Locating the target Young's modulus in a screen of crystals of space group C222

The task is to find, among 10 crystals of space group C222, one with a Young's modulus of 294.23 GPa within 10.00 GPa. The Young's modulus is calculated with MACE-MPA-0 in MACE, candidate by candidate. Earlier calculations give the following volume per atom for the candidates:

| candidate | volume per atom (Å³) |
|---|---|
| NbW2Si6 | 13.76 |
| Ta4Nb4SiCN4 | 12.99 |
| AuPdBi4Sb4 | 28.21 |
| AlGa5As6 | 23.59 |
| Al2B4PN5 | 8.50 |
| TiV2WGe8 | 15.16 |
| NbMo2Si6 | 13.85 |
| NbCr2Si6 | 12.95 |
| ZrV2Si6 | 13.90 |
| Zn5Te2SeS2 | 24.53 |

In earlier results for crystals of space group C222, the Young's modulus is mostly lower where the volume per atom is larger. This is used to pick candidates. The first calculation, for AlGa5As6, gives 86.49 GPa. The result is below the target, so the next candidate has a smaller volume per atom. NbMo2Si6, at 13.85 Å³, gives 398.85 GPa. A straight line through the last two results meets the target at a volume per atom of about 17.11 Å³, so we calculate TiV2WGe8, the nearest remaining at 15.16 Å³, and get 251.06 GPa. Linear estimate from the last two results: volume per atom about 14.78 Å³. Nearest remaining: ZrV2Si6, with 13.90 Å³, giving 287.35 GPa. This crystal fits the target within tolerance, so the search stops here.